For TiO2 (I4_1/amd), we search for the biaxial strain in the (001) plane that gives a minimum direct gap of 2.698 eV, within 0.010 eV. Each run uses PBEsol in Quantum ESPRESSO. We pick the answer from -3, -2, -1 and 0 %, because those are the only settings we can run.

Our first run uses 0 % and returns 2.439 eV. Our first run sits at an extreme setting, and its value comes out too low. Only settings on one side remain, so we try -1 % next, which gives 2.511 eV. Fitting a straight line to the last two runs puts the target near -3.6 %. We take -3 %, the closest setting, which yields 2.699 eV. With this result inside the tolerance, the search is complete.